The question is which biaxial strain in the (001) plane gives CuSn4 (Ccce) a density of 6.78 g/cm³, within a tolerance of 0.01 g/cm³. Each step is a calculation with RPBE, carried out in SIESTA 5.4.2. Runs are available at -2, -1, 0, +1 and +2 % and at no other settings.

To begin with, a run at 0 % gives 6.91 g/cm³.

So far the result is too high. Physics offers a guide here: stretching a crystal usually lowers its density. Following that hint, the next run uses +2 % and yields 6.78 g/cm³. The result sits close enough to the target to count as a hit, and the search finishes after two runs.